### Determining the biaxial strain in the (0001) plane that yields a target volume per atom in TaNbAg2O6 (R3)

Calculations with PBEsol in VASP are used to find the biaxial strain in the (0001) plane at which the volume per atom of TaNbAg2O6 (R3) matches 11.663 Å³, with a tolerance of 0.030 Å³. Runs were possible at -3, -1.5, 0, +1.5 and +3 % only, and the discussion below is confined to these settings.

The first calculation, at 0 %, gives 11.967 Å³. At -3 %, the calculation gives 11.654 Å³. This setting was selected because the preceding value was too high and because stretching a crystal usually gives it more volume. The result agrees with the target of 11.663 Å³ to within the tolerance, so no further runs are required.